### Target minimum direct gap in crystals that contain aluminium: candidate search

13 crystals that contain aluminium are candidates. Goal: minimum direct gap 0.433 eV within 0.100 eV. The minimum direct gap of each is computed in turn with WC in FLEUR. All crystal structures come from a prior relaxation with PBEsol. The table lists the mean atomic mass of each candidate, known beforehand.

```
candidate   structure  mean atomic mass (u)
GaAlSb2           R3m                 85.06
Al4C3            R-3m                 20.57
CaHfAl2O6        Imm2                 36.85
YAlInN3          P3m1                 45.45
SrHfAl2O6      P4/mmm                 41.61
AlGa2InAs4      P-42m                 72.62
AlBN2           P-4m2                 16.45
Al2Ga2PN3          Pm                 33.30
YAlInN3          C2/m                 45.45
AlGaInP3         P3m1                 50.74
ZnAl2SnN4          Pm                 36.76
ScAlAs2          P3m1                 55.45
ScAlN2            R3m                 24.99
```

Earlier results for crystals that contain aluminium show that those with a higher mean atomic mass mostly have a smaller minimum direct gap. This guides the choice of candidates.

1. The search begins with Al4C3, which gives 1.968 eV.
2. A candidate with a higher mean atomic mass should bring the value down. The next one is YAlInN3 (P3m1), whose mean atomic mass is 45.45 u, and it gives 1.917 eV.
3. Above target. AlGa2InAs4, whose mean atomic mass is higher at 72.62 u, gives 0.378 eV.

This is the crystal that was sought. The search ends.